The task is to find the share of Ag replaced by In at which Ag (hcp) has a volume per atom of 16.656 Å³. A result within 0.500 Å³ counts. We use PBEsol in VASP 6.6.1. Our choice is limited to 0, 37.5, 50, 87.5 and 100 %. Any other setting is outside what we can compute.

The first run is at 100 %. It gives 25.724 Å³. The first run sat at the edge of the available settings. Its result was too high, so every remaining candidate lies on one side. We try 50 % and get 19.731 Å³.

Fit a straight line to the last two points. The target falls at roughly 24 %. So we run at 37.5 %, the nearest setting. We get 18.599 Å³. Draw a straight line through the last two runs. It reaches the target at about 16 %. The nearest available setting is 0 %. It gives 16.690 Å³. This is close enough to the target of 16.656 Å³. We stop here.